The question is which of 11 crystals that contain cadmium comes within 0.070 eV/atom of a formation energy of −1.610 eV/atom. Calculations with SevenNet-l3i5 in SevenNet check one candidate at a time.

Each candidate already has a calculated volume per atom. The values are these:

```
candidate     structure  volume per atom (Å³)
Mg2Zn2Cd2SO5         Cm                15.075
Cd4PbSe5           C2/m                24.869
MgCd2Hg3O6           Cm                16.900
Cd3Sb2            Pn-3m                32.792
NbGaCd2O6        P4/mmm                12.502
MgAlGa3CdO8         R3m                11.138
Mg2Cd3Te4Se          Cm                34.126
Cd3SiO            Pm-3m                19.012
MgZn2CdSe4         Amm2                27.326
CdSnTeSe            R3m                28.104
TiCd2O4            Pbam                12.378
```

The choice follows a trend seen in earlier results for crystals that contain cadmium. Those with a larger volume per atom mostly have a higher formation energy.

The first calculation treats MgCd2Hg3O6 and yields −0.839 eV/atom. That is too high, so the next candidate has a smaller volume per atom: MgAlGa3CdO8, at 11.138 Å³. It gives −2.071 eV/atom. A straight line through the last two results puts the target at a volume per atom of about 13.294 Å³. Of the remaining candidates, NbGaCd2O6 comes closest (12.502 Å³) and gives −1.582 eV/atom. This is the crystal sought. The search takes three runs in all.